## Selection from films with (110) faces by ionisation energy

The ionisation energy is calculated with r2SCAN in GPAW 26.7.0 for one candidate at a time, until one of 11 films with (110) faces gives 5.07 eV within 0.05 eV. All structures had been relaxed with PBEsol before the values were calculated.

Earlier calculations give the following values of band gap for the candidates.

```
candidate      crystal structure                     film  band gap (eV)
In2Tl3I5(110)                  –  15 Å, In at the surface           1.21
CdTe(110)                      –   9 Å, Te at the surface           1.90
InP(110)             zinc blende                   18.7 Å           1.36
Ga2BiSb(110)                   –   9 Å, Sb at the surface           0.47
HgS(110)             zinc blende                   10.4 Å           0.83
GeSn(110)            zinc blende         10.8 Å, H-capped           0.78
TlCuSe2(110)               I-42d                    6.2 Å           0.36
NaI(110)               rock salt                   11.3 Å           3.93
ZnTe(110)            zinc blende                   17.2 Å           2.19
Cd2TeS(110)                    –    9 Å, S at the surface           1.43
AlP(110)             zinc blende                    5.8 Å           0.63
```

The choice is guided by a trend seen in earlier results for films with (110) faces: the band gap and the ionisation energy mostly rise together.

For AlP(110), the first candidate, the ionisation energy comes out as 5.79 eV.

The result is too high. TlCuSe2(110), whose band gap is smaller at 0.36 eV, follows and gives 5.08 eV.

The crystal sought is thus identified after two runs.